## Adjustment of biaxial strain in the (001) plane to reach a prescribed density for HfTiCN (P4/mmm)

The biaxial strain in the (001) plane at which the density of HfTiCN (P4/mmm) reaches 9.62 g/cm³ within 0.02 g/cm³ is sought. It is determined by r2SCAN calculations with VASP. Only -1, 0, +1 and +2 % are supported as settings for new runs.

The first run, at 0 %, gives 9.47 g/cm³. It is known that stretching a crystal usually lowers its density. With the current value too low, −1 % was therefore chosen next, and 9.63 g/cm³ was obtained. The target of 9.62 g/cm³ is thus met within the tolerance, and the search is concluded after two runs. From interpolation between the runs, about −0.94 % would give exactly 9.62 g/cm³.